Calculations with PBEsol, run in the unnamed code, are used to find the pressure that brings the mean nearest-neighbour distance of Si3GeO8 (Immm) to 1.7786 Å, allowing 0.0005 Å either way. Only certain settings are open to the calculations here, namely 0, 2, 4, 6 and 8 GPa.

The opening run is made at 6 GPa and returns 1.7711 Å. Because pressure usually brings the atoms closer together, a value that is too low points towards 2 GPa. Running that setting yields 1.7759 Å. A linear estimate from the last two runs points to roughly -0.2 GPa, so the next run is at 0 GPa, the nearest available, giving 1.7784 Å. That is within the tolerance, so the search stops here.

Below, the runs are listed one by one, in the same order as they were performed.

| pressure (GPa) | mean nearest-neighbour distance (Å) |
|---|---|
| 6 | 1.7711 |
| 2 | 1.7759 |
| 0 | 1.7784 |